The question for SrPb3 (Cu3Au type) is at which biaxial strain in the (111) plane its mean nearest-neighbour distance reaches 3.5390 Å, within 0.0006 Å. We answer it with r2SCAN calculations in VASP. We can run the calculations at 0, +1, +2 and +3 % and at no other settings.

Our first run is at 0 %. It comes out at 3.5424 Å.

Too high at the very first setting, which was already at the edge of the range. So the search can only continue on one side, and +1 % is the next stop. It returns 3.5390 Å. Good enough: it is inside the tolerance band around 3.5390 Å, so no further runs are needed.